At which share of Sc replaced by Ga does the volume per atom of ScN (rock salt) reach 11.32 Å³, within 0.05 Å³? Calculations with SevenNet-l3i5 in SevenNet answer this. The available settings are limited to 0, 25, 50, 75 and 100 %.

The first run, at 50 %, gives 10.85 Å³. The result lies below the target, and a single run gives no direction. The run at 25 % gives 11.22 Å³. Not far enough yet. A run further on, at 0 %, yields 11.47 Å³. No setting meets the tolerance. The target of 11.32 Å³ lies between the results for the neighbouring settings 0 % and 25 %, but neither is close enough. The closer is 25 %, with 11.22 Å³. A straight line between the two reaches the target at about 15 %.